The aim is a lattice parameter a of 2.867 Å for Ti (hcp), within 0.002 Å, and the setting to vary is the pressure. Each run is a PBEsol calculation in the unnamed code. Runs are possible at 0, 1.5, 3 and 4.5 GPa, and at no other settings.

My first calculation is at 3 GPa. It gives 2.878 Å.

Since the value is too high and pressure usually shortens the lattice parameters, I shift to 4.5 GPa. The result there is 2.867 Å. This is near enough to 2.867 Å, and the search is finished.